The aim here is to find the biaxial strain in the (001) plane that gives GaRu (CsCl type) a volume per atom of 13.20 Å³, within 0.02 Å³. All runs use PBEsol, in VASP 6.6.1. Values can be obtained at -1.5, -0.75, 0, +0.75 and +1.5 %, but not in between.

The first run, at 0 %, gives 13.37 Å³.
The result so far is too high. Since stretching a crystal usually gives it more volume, the next setting is -0.75 %. It gives 13.28 Å³.
A linear estimate from the last two runs puts the target near -1.42 %. The closest available setting is -1.5 %, which gives 13.19 Å³.
This meets the target of 13.20 Å³ within the tolerance. The search is complete.